For ScInN2 (Pmm2), the biaxial strain in the (001) plane is sought at which the in-plane stress equals 5.529 GPa to within 0.600 GPa. The calculations use PBEsol in VASP 6.6.1. Only the settings -1.5, -0.75, +0.75 and +1.5 % are available for runs.

The first run, at +0.75 %, gives 2.998 GPa.

The value obtained is too low. Physically, more stretching needs more tensile stress. The search accordingly proceeds to +1.5 %, with a result of 5.870 GPa.

This agrees with the target of 5.529 GPa within the tolerance. The search stops.

Interpolating between the runs gives about +1.411 % for a value of exactly 5.529 GPa.